# Setting the band gap of BN (P6_3/mmc) by adjusting the shear strain between [11-20] and [1-100]

At which shear strain between [11-20] and [1-100] does the band gap of BN (P6_3/mmc) reach 3.891 eV, within 0.020 eV? Calculations with rev-vdW-DF2 in Quantum ESPRESSO answer this. Calculations can only be carried out at the following settings: 0, +2.25, +4.5 and +6.75 %.

The first run, at 0 %, gives 4.132 eV. Next comes +4.5 %, which gives 3.957 eV. It is chosen because the first run, made at the extreme setting, gave a value that was too high, so only settings on the opposite side are left to try.

A linear estimate based on the last two runs gives about +6.2 %. Running at the nearest setting, +6.75 %, yields 3.854 eV. The search ends without a match. The results for +4.5 % and +6.75 %, which sit next to each other among the available settings, lie on either side of 3.891 eV, and neither is within the tolerance. The best of them is +6.75 % with 3.854 eV. A straight line between them meets the target near +5.9 %.